At which biaxial strain in the (0001) plane does the mean nearest-neighbour distance of NbS (NiAs type) reach 2.5507 Å, within 0.0010 Å? To answer this I ran calculations with CHGNet 0.3.0 in the chgnet package. The calculations can only be carried out at 0, +1, +2 and +3 %, so the answer is limited to these settings.

A first run at 0 % gave a value of 2.5540 Å.

With the extreme setting of the first run giving too high a result, every remaining candidate lay on a single side of it. Of these, +1 % was tried next, and the calculation returned 2.5476 Å. The target of 2.5507 Å falls between the results for the neighbouring settings 0 % and +1 %. Since neither result is within the tolerance, no setting qualifies. The best available is +1 %, with 2.5476 Å, and a linear estimate between the two results gives about +0.5 %.